This search determined the biaxial strain in the (010) plane at which the volume per atom of AgCNO (Cmcm) equalled 15.686 Å³ within 0.020 Å³, using MACE-MPA-0+D3(BJ) in MACE. Calculations could be carried out only at -0.8, 0, +0.8 and +1.6 %.

The run at −0.8 % came first and gave 15.374 Å³. The result up to this point was too low. Because stretching a crystal usually gives it more volume, the setting was changed to 0 %. This gave 15.531 Å³.

A linear estimate from the last two runs gave about +0.79 %, and the calculation was therefore made at +0.8 %, the nearest setting, yielding 15.684 Å³. The result lay within the tolerance around the target of 15.686 Å³, so no further run was made.